## Matching a set maximum zone-centre phonon frequency without LO shift within a group of crystals of space group R3m

Task: find which of 10 crystals of space group R3m has a maximum zone-centre phonon frequency without LO shift of 225.01 cm⁻¹ within 10.00 cm⁻¹, calculating the maximum zone-centre phonon frequency without LO shift with PET-OMat-S+D3(BJ) in UPET 0.3.1 for one candidate at a time. Known bulk moduli of the candidates, from earlier calculations:

```
candidate    bulk modulus (GPa)
AlIn4Sb3As2               47.85
In4As3P                   55.51
Al6GaSbAs6                67.53
Zr2Pt2SiGe               161.08
GaInBiAs                  46.17
Y2Sc2InN5                179.19
TaVMo2O11                 67.19
Cs4CdAsP                  13.02
Al5As2P3                  82.03
BiSb3Te3S3                31.75
```

The choice is guided by earlier results for crystals of space group R3m: a higher bulk modulus mostly means a higher maximum zone-centre phonon frequency without LO shift. The first run, for Y2Sc2InN5, gives 602.89 cm⁻¹. Above the target, so a lower bulk modulus is needed: Al5As2P3, at 82.03 GPa, gives 463.24 cm⁻¹. Too high. Next is BiSb3Te3S3, whose bulk modulus is lower (31.75 GPa). Result: 223.61 cm⁻¹. The result meets 225.01 cm⁻¹ within the tolerance, and this crystal is the one looked for.